## The biaxial strain in the (001) plane at which TiPdSi2 (Pmc2_1) attains a prescribed volume per atom

This section determines, by calculation with PBEsol in VASP, the biaxial strain in the (001) plane that gives TiPdSi2 (Pmc2_1) a volume per atom of 14.464 Å³ to within 0.020 Å³. At settings other than -1.5, 0, +1.5 and +3 %, no runs could be done.

The first run, at +3 %, gives 14.760 Å³.

It is known that stretching a crystal usually gives it more volume. With the current value too high, the search therefore moves to 0 %, where the result is 14.468 Å³.

Since this value satisfies the tolerance, the search terminates after two runs.